The question addressed here is which of 13 crystals that contain cadmium reaches an effective electron mass of 0.25 mₑ, allowing a deviation of 0.02 mₑ. Candidates were calculated singly with PBE in Quantum ESPRESSO 7.5.

The following table lists the band gap of each candidate, taken from earlier calculations.

| candidate | structure | band gap (eV) |
|---|---|---|
| Zn3CdO4 | Cm | 0.334 |
| Li6CdO4 | P4_2/nmc | 2.746 |
| MgZnCd2Te4 | I-4 | 1.095 |
| Mg2Zn5CdTe8 | R3m | 0.920 |
| Cd5HgSe3S3 | Pm | 0.357 |
| CdPbTe2 | P3m1 | 0.854 |
| CdCO3 | R-3c | 2.602 |
| MgZn2CdO4 | Cm | 0.815 |
| Sr3CdF8 | Pm-3m | 4.745 |
| Mg3Zn2CdO6 | Cm | 1.385 |
| Mg2Zn2CdO5 | Cm | 1.138 |
| MgIn4CdO8 | F-43m | 1.352 |
| Zn2CdSe2S | Cm | 0.939 |

Earlier results for crystals that contain cadmium show that those with a larger band gap mostly have a larger effective electron mass. This tendency guides the choice of the next candidate.

The first candidate is Li6CdO4, whose effective electron mass comes out as 0.53 mₑ.

The next candidate is Mg2Zn5CdTe8, selected for its smaller band gap of 0.920 eV, since the previous value was too high. Its result is 0.09 mₑ.

The last two results define a straight line. It reaches the target at a band gap of about 1.584 eV. Among those left, Mg3Zn2CdO6 is closest, at 1.385 eV, and gives 0.26 mₑ.

The result falls within the tolerance, so this crystal is the one that was looked for, and the search ends after three runs.